This memo describes a search among 12 crystals of space group P6/mmm for one with a shear modulus of 36 GPa, within 2 GPa. Candidates are calculated one by one with PET-OMat-S in UPET 0.3.1. For each candidate, the volume per atom is already known from previous calculations and is listed below.

```
candidate  volume per atom (Å³)
LaCu3Sn2                   20.2
YPd4B                      16.2
YRu3Sn2                    19.7
ThZn2                      21.7
ThPt5                      18.7
LuPt5                      18.2
PrRh3C2                    13.2
LuCu5                      14.5
Ni6MoSi6                   11.9
ThCu2                      19.4
LaPd2Si3                   17.5
LaZn3C2                    14.1
```

The selection relies on a trend seen in earlier results for crystals of space group P6/mmm: those with a larger volume per atom mostly have a lower shear modulus. A first calculation, for LuPt5, gives 70 GPa. The result lies above the target, so ThZn2 is taken next because of its larger volume per atom of 21.7 Å³. It gives 36 GPa. The search concludes with ThZn2, whose value of 36 GPa is within tolerance of the target of 36 GPa.